Question: which of 10 films with (110) faces that contain sulfur has an ionisation energy of 7.0 eV, within 0.1 eV? The ionisation energy is calculated with PBE0@PBE in GPAW, one candidate at a time. The structures were relaxed beforehand with PBEsol, a different method.

Earlier calculations already provide the band gaps of the candidates, shown here:

```
candidate       crystal structure                    film  band gap (eV)
In2TeS(110)                Pmn2_1                   7.8 Å            1.9
CdS(110)              zinc blende                   8.3 Å            3.3
PtSnS4(110)                  Imma                  10.2 Å            2.0
SiS2(110)                   I-42d                  11.4 Å            4.3
Cd2As2SO6(110)                  –  11 Å, S at the surface            4.0
Pb3SeS2(110)               I4/mmm                  11.9 Å            2.2
Pb2SeS(110)                  P2/m                  11.0 Å            1.9
BaS(110)                rock salt                  11.4 Å            3.3
ZnS(110)              zinc blende                   3.8 Å            4.8
CaSO4(110)                  F-43m                   9.0 Å            6.5
```

Among films with (110) faces that contain sulfur, those whose band gap is larger have mostly shown a higher ionisation energy in earlier results. The search uses this as a guide.

1. Pb3SeS2(110) comes first. Its ionisation energy is 5.0 eV.
2. To go up, the next choice is SiS2(110), whose band gap of 4.3 eV is larger. It gives 7.9 eV.
3. The result is too high. Next comes CdS(110), whose band gap is smaller (3.3 eV). It gives 7.0 eV.

The result meets the target of 7.0 eV, which ends the search with this crystal.